We searched 10 crystals of space group C2/m that contain gold for a formation energy of -0.4743 eV/atom (within 0.0200 eV/atom). The formation energy of each candidate was computed in turn with PBEsol in GPAW 26.7.0.

The table below gives the mean atomic mass of each candidate, which is known beforehand.

```
candidate   mean atomic mass (u)
Al6Au5Pd                  104.43
Hf4Al6AgAu                 98.39
CuAu3Sn4                  141.16
Cu5AuSn6                  102.25
CuAu2Sn3                  135.60
K4AgAuP2                   65.40
AgAu4                     179.15
Cu5Au2                    101.67
In2Au3Sb                  157.05
FeAu3                     161.69
```

We are guided by earlier results for crystals of space group C2/m that contain gold, in which a higher mean atomic mass mostly came with a higher formation energy. For In2Au3Sb, the first candidate, we obtain -0.0559 eV/atom. Being above the target, this calls for a candidate with a lower mean atomic mass. Hf4Al6AgAu, at 98.39 u, gives -0.4756 eV/atom. This is within the tolerance of the target value, so this crystal is the one we were looking for, found after two runs.